**Finding a match for a specified substitution energy among indium-doped crystals**

The goal was to identify which of 10 indium-doped crystals has a substitution energy of 0.38 eV to within 0.07 eV. For this purpose, the substitution energy was calculated with MACE-MPA-0 in MACE, one candidate after another. Earlier calculations provide the distance to the site's neighbours for each candidate, and these values are collected in the following table.

```
candidate   crystal structure                      defect  mean distance to neighbours (Å)
Si5Ge7Sn2                Imm2  In-doped, cell of 28 atoms                            2.626
Al2GaN3                    Pm  In-doped, cell of 24 atoms                            2.109
Si3SnO8                  Immm  In-doped, cell of 48 atoms                            2.071
Mg2Zn3Te5                 R3m  In-doped, cell of 30 atoms                            2.876
AuPd                     R-3m  In-doped, cell of 32 atoms                            2.892
Mg2SiO4                spinel  In-doped, cell of 56 atoms                            2.176
MgZn5Se3S3               P3m1  In-doped, cell of 36 atoms                            2.585
BeCdGe2As4                I-4  In-doped, cell of 40 atoms                            2.641
Si3Ge11                   R3m  In-doped, cell of 42 atoms                            2.608
AgSn2                fluorite  In-doped, cell of 24 atoms                            2.953
```

The choice of candidates was guided by earlier results for indium-doped crystals, in which a larger distance to the site's neighbours mostly goes together with a lower substitution energy.

1. The initial calculation, for In-doped AuPd, gives −1.33 eV.
2. As the value lies below the target, the search continued with In-doped MgZn5Se3S3, which has a smaller distance to the site's neighbours of 2.585 Å and gives 0.82 eV.
3. A straight line through the last two results puts the target at a distance to the site's neighbours of about 2.648 Å. Of those left, In-doped BeCdGe2As4 comes nearest (2.641 Å), and it gives 0.07 eV.
4. Going by a linear estimate through the last two results, the target lies at a distance to the site's neighbours near 2.618 Å. Among the remaining crystals, In-doped Si5Ge7Sn2 is closest with 2.626 Å, and it gives 0.55 eV.

With the aim of reaching 0.38 eV, the search was guided by a rule that, together with the values computed so far, narrows the distance to the site's neighbours of the wanted crystal to between 2.626 Å and 2.641 Å. Since no candidate left untried has a distance to the site's neighbours in this window, the search stops at this point. In four runs, the nearest value was 0.55 eV, found for In-doped Si5Ge7Sn2.